### The mean nearest-neighbour distance of crystals that contain oxygen: picking a crystal that meets a target

Our goal is a crystal with a mean nearest-neighbour distance of 2.25 Å, allowing 0.02 Å either way. There are 9 crystals that contain oxygen to choose from, and each calculation, done with MACE-MPA-0+D3(BJ) in MACE, covers one of them.

The candidates and their known mean atomic mass are as follows.

```
candidate  structure  mean atomic mass (u)
Sr2ZrHfO6       C2/m                  54.1
Ce2AlGaO6        R-3                  47.3
LiTaO3           R-3                  47.2
ZrHf2O6        P-3m1                  60.5
Zr3HfO8         Pmm2                  48.3
MgAgPO4         Cmcm                  32.4
AlHO2         Cmc2_1                  15.0
Na2SeO3         P321                  28.8
HfSO           P2_13                  75.5
```

Earlier results for crystals that contain oxygen show that those with a higher mean atomic mass mostly have a larger mean nearest-neighbour distance. We use this to guide the choice.

Starting with Sr2ZrHfO6, we get 2.17 Å. Being below the target, the result points to a higher mean atomic mass. For ZrHf2O6 (mean atomic mass 60.5 u), the calculation gave 2.18 Å. This is too low, so a crystal with a higher mean atomic mass is chosen next: HfSO, with a mean atomic mass of 75.5 u. It gives 2.24 Å. This crystal meets the target, and we have found it after three runs.